Here the question is at what biaxial strain in the (001) plane the strain normal to the plane of TaSbO5 (P2/m) comes to -0.53 % within 0.10 %, and it is answered by PET-MAD-S 1.6 calculations run in UPET. At -2.4, -1.2, +1.2 and +2.4 %, and at no other setting, runs could be performed.

The search begins at -1.2 %, where the result is 0.61 %.

Given that a crystal that is stretched in a plane usually gets thinner across it, and that the value so far is too high, the next setting is +2.4 %. It gives -1.02 %.

From a straight line through the two most recent results, the target should be met at roughly +1.3 %. At +1.2 %, the nearest available setting, the result is -0.53 %.

The result meets the target of -0.53 % within the tolerance, which ends the search.